This section seeks the pressure that brings the density of Cs2InAuCl6 (Pmn2_1) to 5.36 g/cm³, within 0.07 g/cm³. The calculations are done with PBE in VASP 6.6.1. Within this work, runs are possible at 0, 2, 4 and 8 GPa and at no other settings.

At 4 GPa, the first run yields 4.84 g/cm³.

It is known that pressure raises the density. With the present value too low, the next run therefore uses 8 GPa, which yields 5.33 g/cm³. With this value inside the tolerance, the search is complete after two runs.